Search among crystals of space group P-3m1 for a given maximum zone-centre phonon frequency without LO shift

Task: find which of 11 crystals of space group P-3m1 has a maximum zone-centre phonon frequency without LO shift of 317.33 cm⁻¹, within 20.00 cm⁻¹. The maximum zone-centre phonon frequency without LO shift is calculated for one candidate at a time with PBEsol in the unnamed plane-wave code.

Each candidate's mean nearest-neighbour distance, as obtained in earlier calculations, is given here.

```
candidate   mean nearest-neighbour distance (Å)
CuAuPd2Sn2                               2.6976
Ti8Mo4CN3                                2.2617
Au2PdSn3                                 2.7659
Zr2VC3                                   2.2241
AgAu2Sn3                                 2.8005
AgAuSn2                                  2.8019
Y2S3                                     2.7000
InAg2Au                                  2.8674
Y2O3                                     2.2572
Al5Cu                                    2.6962
Y2Se3                                    2.8213
```

In earlier results on crystals of space group P-3m1, mean nearest-neighbour distances and maximum zone-centre phonon frequencies without LO shift mostly move in opposite directions, a larger mean nearest-neighbour distance going with a lower maximum zone-centre phonon frequency without LO shift. The search relies on this. Starting with Au2PdSn3, the result is 187.40 cm⁻¹. To raise the result, Al5Cu is tried, with a smaller mean nearest-neighbour distance of 2.6962 Å. It gives 323.17 cm⁻¹. This is the crystal being looked for. The search ends after two runs.